**Search among crystals of space group P6/mmm for a set volume per atom**

Using VASP with PBEsol+D3(BJ), candidates among 10 crystals of space group P6/mmm are calculated one by one until one has a volume per atom of 9.97 Å³, within 0.30 Å³. Candidates with their known mean atomic mass:

```json
[
  {"candidate": "SiTe", "mean atomic mass (u)": 77.8},
  {"candidate": "LaRh3B2", "mean atomic mass (u)": 78.2},
  {"candidate": "Mo", "mean atomic mass (u)": 96.0},
  {"candidate": "Ti", "mean atomic mass (u)": 47.9},
  {"candidate": "ZrB2", "mean atomic mass (u)": 37.6},
  {"candidate": "TiB2", "mean atomic mass (u)": 23.2},
  {"candidate": "Ge", "mean atomic mass (u)": 72.6},
  {"candidate": "HfB2", "mean atomic mass (u)": 66.7},
  {"candidate": "TaN", "mean atomic mass (u)": 97.5},
  {"candidate": "MgB2", "mean atomic mass (u)": 15.3}
]
```

Guide for the choice: in earlier results for crystals of space group P6/mmm, mean atomic mass and volume per atom mostly rise together. For Ti, taken first, the volume per atom is 15.58 Å³. To bring the value down, MgB2 is chosen (mean atomic mass 15.3 u, lower). Result: 9.20 Å³. Linear estimate: target at a mean atomic mass near 19.2 u. Of the remaining candidates, TiB2 at 23.2 u comes closest. Result: 8.16 Å³. TiB2 does not fit the trend and moves the value away from the target. The mean atomic mass cannot be the whole story. To bring the value up, ZrB2 is chosen (mean atomic mass 37.6 u, higher). Result: 9.85 Å³. This crystal fits the target, and the search ends after four runs.